Which of 10 crystals of space group R3 had a band gap of 0.81 eV, within 0.10 eV? The band gap was calculated for one candidate at a time with LDA in CP2K. The structures used here had first been relaxed with PBE. For each candidate, the mean atomic mass was known beforehand:

```
candidate	mean atomic mass (u)
ScAlGaInO6	35.2
ZrTiZn2O6	36.6
Mg2TiGeO6	26.5
Al7In2Ni6	51.4
Al4Co3Ni	42.9
Mg2TiSiO6	22.1
AlGaIn2O6	42.2
Al3GaO6	24.7
ZnCdSn2O6	51.1
ScMn2SbO6	37.3
```

Earlier results for crystals of space group R3 showed that those with a higher mean atomic mass mostly had a smaller band gap, and this guided the choice.

ZrTiZn2O6 was calculated first. Its band gap came to 3.17 eV. With the result too high, the next pick was Al7In2Ni6, whose mean atomic mass was higher at 51.4 u. It gave 0.00 eV. A straight line through the last two results put the target at a mean atomic mass of about 47.6 u. Of the remaining candidates, ZnCdSn2O6 came nearest, with 51.1 u, and it gave 0.86 eV. That was close enough to 0.81 eV, so this crystal was the one the search had been looking for. It took three runs.